HSE06@PBE calculations in GPAW locate the biaxial strain in the (010) plane that gives BaTeSe (Fmmm) a minimum direct gap of 1.786 eV, within 0.009 eV. Before these runs, PBEsol relaxes each crystal structure. We can run calculations only at -1, -0.5, 0, +0.5 and +1 %.

We start at 0 % and obtain 1.856 eV. That is too high, and one run does not show which way to go, so the second run uses +0.5 %. It gives 1.812 eV. A linear estimate from the last two results points to roughly +0.80 %, so the next run goes to +1 %, the closest available setting, and returns 1.768 eV. The search ends without a match. Settings +0.5 % and +1 % are neighbours and bracket the target of 1.786 eV, yet both results fall outside the tolerance. Setting +1 % comes closest with 1.768 eV. Linear interpolation between the two places the target at about +0.80 %.